The band gap of crystals of three elements: finding a suitable crystal

Among 11 crystals of three elements, we seek one whose band gap is 4.541 eV, to within 0.070 eV. Each candidate is calculated in turn with PBEsol+D3(BJ), using GPAW 26.7.0. The geometries were not optimized anew: they had been relaxed beforehand with r2SCAN.

For all candidates, the mean atomic mass is known in advance. The values are as follows.

```
candidate         structure  mean atomic mass (u)
AlGa3P4                  Cm                 45.01
Al6AsP5                  Cm                 32.64
BeSiN2               Pca2_1                 16.28
Ga4SnSe7                 Pc                 79.20
In2SbAs                 R3m                106.58
Ga4BiP3               P-43m                 72.60
Al2SeS2                Imm2                 39.41
In3P2N                 P3m1                 70.07
Ag2HgI4               P-42m                131.99
CsCdBr3    cubic perovskite                 97.01
CuAu3Sn4               P2/m                141.16
```

Among crystals of three elements, a higher mean atomic mass has mostly gone together with a smaller band gap in earlier results. We use this tendency to choose among the candidates.

We begin with CsCdBr3, for which the calculation gives 0.646 eV. The result falls short of the target. We therefore turn to BeSiN2, whose mean atomic mass is lower at 16.28 u, and obtain 4.527 eV. This crystal is therefore the one sought, and the search ends here.